Reaching a target band gap in Al2AsP (P3m1) by adjusting the strain along [0001] under uniaxial stress

For Al2AsP (P3m1), the aim is a band gap of 1.56 eV, within 0.01 eV. The strain along [0001] under uniaxial stress is varied, and each setting is calculated with PW91 in FLEUR. The atomic positions and cell shapes had been optimised with PBEsol in advance. No settings other than -3, -2, -1 and 0 % can be run.

The search begins at 0 %, which yields 1.72 eV. The opening run, at an outermost setting, returned a value above the target. All remaining candidates lie on one side of it. The search continues with -1 %, which gives 1.69 eV. The last change brought the value closer without reaching the target. A further step to -2 % gives 1.66 eV. Since the last step fell short, the setting is pushed further to -3 %. The result is 1.56 eV. With this value the target is reached within the tolerance. The search is complete.